The question is at which strain along the line at right angles to a shortest lattice vector under uniaxial stress the band gap of W2Se3S (single layer) reaches 1.946 eV, within 0.010 eV. Calculations with GFN1-xTB in tblite answer it. The only settings that can be computed are 0, +1, +2 and +3 %.

The search starts at 0 %. The result is 2.080 eV. With the starting setting at the edge of what is available and its result above the target, the search can only proceed in one direction. It moves to +2 %, where the calculation returns 1.941 eV. This value is close enough to 1.946 eV. The search ends after two runs. Between the runs, the value would be exactly 1.946 eV at about +1.93 %, by interpolation.